**Effect of pressure on the mean nearest-neighbour distance of Ti2Ta3NbC6 (C2)**

At which pressure does the mean nearest-neighbour distance of Ti2Ta3NbC6 (C2) equal 2.151 Å, within 0.002 Å? The question is answered by optB88-vdW calculations in CP2K 2026.2. The admissible settings for a run are limited to 0, 5, 10 and 20 GPa.

A first calculation at 0 GPa gives a value of 2.194 Å.

At this stage the result was too high. It is known that pressure usually brings the atoms closer together. Accordingly, the search moved to 5 GPa, where the calculated value was 2.182 Å.

A linear estimate from the last two runs places the target near 17.9 GPa. The closest available setting is 20 GPa, which gives 2.151 Å.

This result lies within the tolerance, and the search ended.